The aim was to find the pressure at which the volume per atom of HfO2 (fluorite) reached 10.79 Å³, within 0.02 Å³. This was determined by calculations with r2SCAN in the unnamed code. No settings other than -2, -1, 0, 3, 4.2, 7, 9, 15, 30, 50, 75 and 100 GPa could be used for the runs.

The first run, at 100 GPa, gave 8.57 Å³. The current value was too low, and because pressure lowers the volume per atom, the search turned to the side this implied. At 9 GPa the result was 10.46 Å³. Drawing a straight line through the two most recent results gave an estimate of about -6.9 GPa. At -2 GPa, the nearest setting available, the value was 10.87 Å³. A linear estimate put the target at approximately 0.1 GPa. The closest setting that could be used was 0 GPa, where the result was 10.79 Å³. As this was within the tolerance, the search stopped at that point.